### A search over biaxial strain in the (11-20) plane for a chosen volume per atom of Zn2TeS (P3m1)

To find the biaxial strain in the (11-20) plane at which Zn2TeS (P3m1) had a volume per atom of 23.46 Å³, within 0.03 Å³, a series of PBEsol calculations was run in VASP. Runs could be performed only at -2.25, -1.5, -0.75 and 0 %.

The first value obtained, at −2.25 %, was 22.88 Å³. Because stretching a crystal usually gives it more volume, and the value obtained so far was too low, the appropriate next setting was −1.5 %. It gave 23.06 Å³. A straight line through the last two runs reached the target at about +0.17 %. The nearest available setting was 0 %, which gave 23.46 Å³. The search was therefore finished, having reached 23.46 Å³ within the tolerance.